A screen of bismuth-doped crystals for a chosen substitution energy

Goal: a substitution energy of 4.45 eV, within 0.10 eV. Candidates: 11 bismuth-doped crystals. Method: MACE-MPA-0 in MACE, one candidate per run. Each candidate's change in volume per atom has been calculated before. The values are listed below.

| candidate | crystal structure | defect | change in volume (%) |
|---|---|---|---|
| Si2Ge2SnC | P3m1 | Bi-doped, −2% biaxial strain in the (0001) plane, cell of 24 atoms | 1.75 |
| Cd2SeS | R3m | Bi-doped, −3% biaxial strain in the (0001) plane, cell of 28 atoms | 2.23 |
| TiPtGe | half-Heusler | Bi-doped, cell of 24 atoms | 2.36 |
| Si5GeN8 | I-4 | Bi-doped, cell of 56 atoms | 3.15 |
| Si5Sn | I-4m2 | Bi-doped, cell of 30 atoms | 0.33 |
| AlB2Sb2As | P3m1 | Bi-doped, cell of 24 atoms | 0.63 |
| SnSiO4 | Cmmm | Bi-doped, +2% biaxial strain in the (001) plane, cell of 24 atoms | 2.03 |
| Ga2TeS2 | I4_1md | Bi-doped, cell of 40 atoms | -0.28 |
| CoSn2 | I4/mcm | Bi-doped, cell of 24 atoms | 1.30 |
| TiSi | Pnma | Bi-doped, cell of 32 atoms | 3.06 |
| ZnTe | wurtzite | Bi-doped, cell of 36 atoms | 2.10 |

For bismuth-doped crystals, a larger change in volume per atom mostly means a higher substitution energy. We use this to choose the next candidate.

For Bi-doped Si5Sn, the first candidate, the substitution energy is 0.82 eV. This is too low. So the next crystal should have a larger change in volume per atom. We take Bi-doped TiPtGe, with change in volume per atom 2.36 %. It gives 1.53 eV. The result is below the target. Next: a crystal with a larger change in volume per atom, namely Bi-doped Si5GeN8 (3.15 %). Result: 5.72 eV. A straight line through the last two results puts the target at a change in volume per atom of about 2.91 %. Of the remaining candidates, Bi-doped TiSi comes nearest (3.06 %). It gives 2.89 eV. Result: no match. By the search rule and the data so far, the change in volume per atom should lie between 3.06 % and 3.15 %. The remaining candidates all fall outside this range. Closest result: Bi-doped Si5GeN8, with 5.72 eV.